Rb2SeI3Cl3 (R3m): matching a target band gap by adjusting the pressure

This search asks which pressure gives Rb2SeI3Cl3 (R3m) a band gap of 0.989 eV, within 0.040 eV. The calculations are done with r2SCAN in VASP 6.6.1. We took structures that had already been relaxed with PBEsol. Runs can be done at 0, 2, 4 and 6 GPa, but not at any setting in between or beyond.

The first run, at 6 GPa, gives 0.831 eV. The value from the first run, taken at one end of the settings, is too low. Settings on one side are all that is left to try. Next comes 2 GPa, giving 1.224 eV. A linear estimate from the last two runs points to about 4.4 GPa. We use 4 GPa, the nearest setting we can run, and obtain 0.999 eV. This result is close enough, so no further runs are needed.

The table below lists every run described above, in the order in which they were made.

| pressure (GPa) | band gap (eV) |
|---|---|
| 6 | 0.831 |
| 2 | 1.224 |
| 4 | 0.999 |